**Screening crystals that contain magnesium by minimum direct gap**

We have 17 crystals that contain magnesium. We want one whose minimum direct gap is 3.4 eV, give or take 0.2 eV. Candidates are calculated one by one with AM05 in Quantum ESPRESSO 7.5. The mean atomic mass is already known for every candidate. It is listed below.

```
candidate,structure,mean atomic mass (u)
MgSe,rock salt,52
MgRh2O4,spinel,42
KMgF3,cubic perovskite,24
MgHgS2,P3m1,72
Mg3HgSeS3,P3m1,56
BaMg2Sb2,P-3m1,86
Mg2TiO4,spinel,23
MgS,wurtzite,28
MgTa2SnO8,Amm2,53
MgO,zinc blende,20
MgBeHg2Te4,P3m1,118
MgZnO2,R-3m,30
MgTe,rock salt,76
MgHgTeSe,R3m,108
Y2MgO4,I4/mmm,38
MgZn3Se4,P3m1,67
MgZn2BeTe4,P3m1,84
```

We use a rule from earlier results for crystals that contain magnesium. A higher mean atomic mass usually comes with a smaller minimum direct gap. This guides the choice.

The first candidate is BaMg2Sb2. Its minimum direct gap comes out at 1.5 eV.

This is below the target. Next comes MgTa2SnO8, whose mean atomic mass is lower: 53 u. It gives 2.4 eV.

That is too low. So we pick a crystal with a lower mean atomic mass: Y2MgO4, whose mean atomic mass is 38 u. It gives 3.1 eV.

The last two results, joined by a straight line, point to a mean atomic mass of roughly 32 u. Next: MgZnO2 (30 u), result 2.9 eV.

MgZnO2 does not follow the rule of thumb. Its result is further from the target. Other things besides the mean atomic mass matter, so we press on. A lower mean atomic mass should bring the value up. So we try MgO, at 20 u. The result is 3.5 eV.

This is the crystal we were looking for.